A band gap of 1.54 eV, within 0.06 eV, is sought among 8 crystals that contain gallium, calculating the candidates one by one with PBEsol+D3(BJ) in Quantum ESPRESSO 7.5. The crystal structures had been relaxed beforehand with PBE.

The candidates and their known mean atomic mass are these:

<table>
<tr><th>candidate</th><th>structure</th><th>mean atomic mass (u)</th></tr>
<tr><td>InGaZnO4</td><td>R3m</td><td>45</td></tr>
<tr><td>GaInAsN</td><td>Pmm2</td><td>68</td></tr>
<tr><td>AlGa2As3</td><td>Imm2</td><td>65</td></tr>
<tr><td>AlGa2P3</td><td>Imm2</td><td>43</td></tr>
<tr><td>GaAlSb2</td><td>Pmn2_1</td><td>85</td></tr>
<tr><td>Ga4PN3</td><td>P-43m</td><td>44</td></tr>
<tr><td>AlGa2N3</td><td>Imm2</td><td>35</td></tr>
<tr><td>AlGa2Sb3</td><td>Imm2</td><td>89</td></tr>
</table>

Among crystals that contain gallium, a higher mean atomic mass has mostly come with a smaller band gap in earlier results, which guides the selection.

First, InGaZnO4 is calculated, giving 1.04 eV. The result is too low, which points to a lower mean atomic mass. The next candidate is therefore AlGa2N3, with a mean atomic mass of 35 u, and it gives 2.23 eV. The last two results, joined by a straight line, point to a mean atomic mass of about 41 u. Of the remaining crystals, AlGa2P3, with 43 u, is closest and gives 1.54 eV. The crystal sought is thus found, its value meeting the target of 1.54 eV within the tolerance.